At which pressure does the mean nearest-neighbour distance of Hf3SiO8 (P2/m) come to 1.939 Å, to within 0.001 Å? Calculations with SevenNet-0 in SevenNet are used to find out. Runs are limited to 0, 4, 8 and 12 GPa.

A first calculation at 0 GPa yields 1.957 Å.

Pressure usually brings the atoms closer together, and the value so far is too high. The next run accordingly uses 8 GPa and yields 1.940 Å. The deviation from the target is within the tolerance, which ends the search.